Adjusting biaxial strain in the (10-10) plane to set the volume per atom of ZnS (P6_3mc)

The aim is to find the biaxial strain in the (10-10) plane at which the volume per atom of ZnS (P6_3mc) equals 19.405 Å³ to within 0.040 Å³. Calculations were performed with PBEsol in SIESTA 5.4.2. Calculations are available only at -3.6, -2.4, -1.2 and 0 %.

At -2.4 %, the first calculation yields 19.148 Å³. It is known that stretching a crystal usually gives it more volume. As the value so far is too low, the next run used -1.2 % and yielded 19.426 Å³. This meets the target within the tolerance, so the search terminates. Exactly 19.405 Å³ is expected at about -1.29 %, as interpolated between the runs.